We want to find the pressure at which Sn3Te2Se (I4/mmm) has a change in volume per atom of -4.9 %, allowing 0.3 % either way. Each run is a calculation with SevenNet-0 in SevenNet 0.13.0. Runs are available at 1, 2, 3 and 4 GPa and at no other settings.

A first calculation at 3 GPa yields -6.9 %. That is too low. With one run we cannot yet tell which way to go, so we try 4 GPa next and get -8.6 %.

The straight line through our last two points crosses the target near 1.8 GPa. Running at 2 GPa, the closest setting, gives -4.9 %. That is within the tolerance, and no further runs are needed.